For Zn2CdHgTe4 (Cm), the aim is a strain normal to the plane of -0.75 %, within 0.10 %, and the quantity to be varied is the biaxial strain in the (001) plane. The calculations were carried out at the PBEsol level in Quantum ESPRESSO 7.5. Calculations are, however, available only at -1, -0.5, +0.5 and +1 %, so the answer must be drawn from these settings alone.

We begin at +0.5 %, which gives -0.54 %.

+1 % is the setting taken next. The reasoning is straightforward: the value is at present too high, and a crystal that is stretched in a plane usually gets thinner across it. At +1 % the calculation gives -1.08 %. Between the neighbouring settings +0.5 % and +1 % the result passes through the target of -0.75 %, but neither setting brings it within the tolerance. The nearest result is that of +0.5 %, namely -0.54 %. Interpolating linearly, the target would be reached at approximately +0.69 %.